At what biaxial strain in the (0001) plane does AlGa2N3 (P3m1) get a minimum direct gap of 1.93 eV, within 0.06 eV? Calculations with LDA+SOC in GPAW answer that. All calculations start from structures already relaxed with PBEsol. Settings other than 0, +1.5, +3 and +4.5 % could not be run, so only those values are covered.

I began at 0 % and got 2.49 eV. With the first run at the end of the range already too high, the search could only move one way. Running +1.5 % gave 2.32 eV.

From a linear estimate through the last two runs, the target should be near +4.9 %. The closest available setting, +4.5 %, gives 1.75 eV. Linearly, the last two runs point to about +3.6 %. I used +3 %, the nearest setting, and got 2.03 eV. No setting hits the target. The target of 1.93 eV lies between the results for +3 % and +4.5 %, two neighbouring settings, but neither is within tolerance. The closest is +3 % at 2.03 eV, and a straight line between the two results reaches the target at about +3.5 %.